The band gap of crystals of space group Pm and the search for a given value

Using WC in GPAW 26.7.0, I calculated the band gap for one candidate at a time, to find which of 13 crystals of space group Pm reaches 2.134 eV within 0.060 eV. All structures had first been relaxed with PBE, and the calculations were made on those. The table below lists the mean atomic mass of each candidate, which was known beforehand:

| candidate | mean atomic mass (u) |
|---|---|
| Zn6Al3GaO12 | 33 |
| MgZn2CdO4 | 41 |
| NiAg2Sn | 98 |
| Ni2Pd2PtSi3 | 76 |
| Ni2Pd2Si3Ge | 61 |
| YAl3N4 | 28 |
| Hg3PbTe2Se2 | 153 |
| Zn3AlGaO6 | 35 |
| Ag5PS4ICl | 72 |
| TiPdPt2Si4 | 82 |
| CoNiIr2Si4 | 77 |
| Si3GeC2 | 30 |
| Al2Ga3InP6 | 47 |

To choose the next candidate, I relied on earlier results for crystals of space group Pm: those with a higher mean atomic mass mostly show a smaller band gap.

1. I began with Hg3PbTe2Se2, whose band gap came out as 0.227 eV.
2. That is too low, so I took a crystal with a lower mean atomic mass next: Ni2Pd2Si3Ge, with a mean atomic mass of 61 u. It gave 0.000 eV.
3. This went against the rule of thumb: with Ni2Pd2Si3Ge, the value moved further from the target. Evidently the mean atomic mass is not the only factor, and I continued. To bring the value up, the next crystal needed a lower mean atomic mass. I took YAl3N4, with 28 u, and the result was 2.146 eV.

This is the crystal sought. The search took three runs in total.